Tuning the minimum direct gap of ZrHf2TiO8 (Pm) through the biaxial strain in the (001) plane

Using SIESTA 5.4.2 with vdW-DF-cx, runs at several settings were made to find the biaxial strain in the (001) plane at which the minimum direct gap of ZrHf2TiO8 (Pm) is 3.16 eV, within 0.01 eV. The crystal structures used here had already been relaxed with PBEsol before these calculations were carried out. Only the settings -3, -1.5, 0, +1.5 and +3 % were available for the runs.

I started with a run at +1.5 %, which gives 3.04 eV.

As the value so far is too low and one run gives no direction, a second calculation at 0 % was carried out, with the result 3.08 eV.

The last two runs give a straight line that meets the target at roughly -3.0 %, and the run at the closest available setting, -3 %, gives 3.26 eV.

A linear estimate from the last two runs puts the target near -1.3 %, so I chose the nearest available setting, -1.5 %, where the result is 3.16 eV.

This meets the target of 3.16 eV within the tolerance, which brought the search to an end.